At which pressure does the mean nearest-neighbour distance of GaB3Sb2As2 (P3m1) hit 2.117 Å, within 0.004 Å? We find out by running PBEsol calculations in VASP. The settings available for runs are 0, 4, 8 and 12 GPa, and only those.

Starting point: 0 GPa, which gives 2.177 Å.

So far the result is too high. We know that pressure usually brings the atoms closer together, so that points to 4 GPa as the next setting. It gives 2.152 Å.

A linear estimate from the last two points puts the target near 9.6 GPa, so we run the closest setting, 8 GPa, and get 2.129 Å.

The last step went the right way but not far enough, so we go further, to 12 GPa. It gives 2.110 Å.

The search ends without a match. 8 GPa and 12 GPa are neighbouring settings whose results bracket 2.117 Å, yet both miss the tolerance. Best available: 12 GPa, with 2.110 Å. Interpolating linearly between them gives about 10.5 GPa.

All of the runs mentioned so far are summarised below, in the sequence in which they were made.

```
pressure (GPa)  mean nearest-neighbour distance (Å)
0                                             2.177
4                                             2.152
8                                             2.129
12                                            2.110
```